Finding the pressure that gives MgAl2C2 (P-3m1) a chosen volume per atom

At what pressure does the volume per atom of MgAl2C2 (P-3m1) come to 11.456 Å³, give or take 0.030 Å³? This search answers the question with PBE calculations run in GPAW. Runs are available at 0, 2, 4 and 8 GPa and at no other settings.

We begin at 8 GPa and obtain 11.008 Å³. The value obtained so far is too low. Since pressure lowers the volume per atom, the next run uses 4 GPa, which gives 11.299 Å³. From the last two results, a linear estimate places the target at roughly 1.8 GPa. The run at 2 GPa, the nearest available setting, yields 11.459 Å³. This is within the tolerance, so the search is complete.

Below is a summary of all runs described in this section, in the order in which they were carried out.

```json
[
  {"pressure (GPa)": 8, "volume per atom (Å³)": 11.008},
  {"pressure (GPa)": 4, "volume per atom (Å³)": 11.299},
  {"pressure (GPa)": 2, "volume per atom (Å³)": 11.459}
]
```